# Locating a crystal with a given electron affinity among sheets that contain sulfur

Here, 10 sheets that contain sulfur are candidates. One of them should have an electron affinity of 3.82 eV, within 0.04 eV. The candidates are calculated one by one with MS2, using GPAW. Before these calculations, the structures had been relaxed with PBEsol. The band gap of each candidate is known from earlier calculations. The values are listed below.

```
candidate  band gap (eV)
ZrHf3Se7S           0.64
HfVS4               0.00
ZrSnS4              0.68
Zr3SeS5             1.28
Hf4Se3S5            1.01
Hf3SnSe7S           0.44
WS2                 2.00
ZrSeS               0.91
HfSeS               0.92
TiS2                1.04
```

For sheets that contain sulfur, earlier results indicate that a larger band gap mostly goes with a smaller electron affinity. The candidates are chosen with this in mind.

First, HfSeS is calculated. The result is 5.07 eV. The value is too high. The next candidate, Zr3SeS5, has a larger band gap (1.28 eV). For it, 5.24 eV is obtained. The result for Zr3SeS5 moved away from the target. This goes against the rule of thumb. So the band gap is not all that counts. The search is continued. To bring the value down, we picked WS2, with a larger band gap of 2.00 eV, and obtained 3.84 eV. This crystal meets the requirement. The search is finished after three runs.